Choosing biaxial strain in the (001) plane to set the mean nearest-neighbour distance of Al2Ag2SeS3 (C2)

Question: what biaxial strain in the (001) plane gives Al2Ag2SeS3 (C2) a mean nearest-neighbour distance of 2.367 Å, within 0.002 Å? The runs below use MACE-MPA-0 as implemented in MACE 0.3.16. I can run calculations only at the following settings: -3, -1.5, 0, +1.5 and +3 %.

I start at 0 % and obtain 2.377 Å. The value so far is too high. Since stretching a crystal usually moves its atoms apart, I moved to -1.5 %, which gives 2.367 Å. This result lies within the tolerance of the target, and I stop after two runs.